**Finding among crystals that contain yttrium a crystal with a given band gap**

The target is a band gap of 4.5 eV, within 0.2 eV, and the candidates are 10 crystals that contain yttrium. Calculations with PBEsol in Quantum ESPRESSO 7.5 are run for one candidate after another. Before these calculations, the structures had been relaxed with a different method, PBE. The following table gives the mean atomic mass of every candidate, which is known in advance.

| candidate | mean atomic mass (u) |
|---|---|
| YZr2Al3Ni3 (Ima2) | 59 |
| YGaN2 (R-3m) | 47 |
| YScSi2O7 (C2) | 27 |
| YAl3N4 (Cm) | 28 |
| Y3NbO7 (Cmcm) | 43 |
| YAl4GaN6 (Cm) | 29 |
| Cs2LiYCl6 (Fm-3m) | 57 |
| YAlCo3Si (P6_3/mmc) | 53 |
| YAl2N3 (Cmcm) | 31 |
| Y3Sb2As (Immm) | 98 |

For crystals that contain yttrium, earlier results indicate that the band gap is mostly smaller where the mean atomic mass is higher. The search uses this to decide which candidate to try. The first calculation is for Y3Sb2As. Its band gap comes out as 0.0 eV. To bring the value up, the next candidate should have a lower mean atomic mass. The choice is Y3NbO7, at 43 u, which gives 2.9 eV. The last result falls short of the target, so YScSi2O7 is calculated next, with a lower mean atomic mass of 27 u. It gives 4.6 eV. This crystal is the one that was looked for, so the search ends here.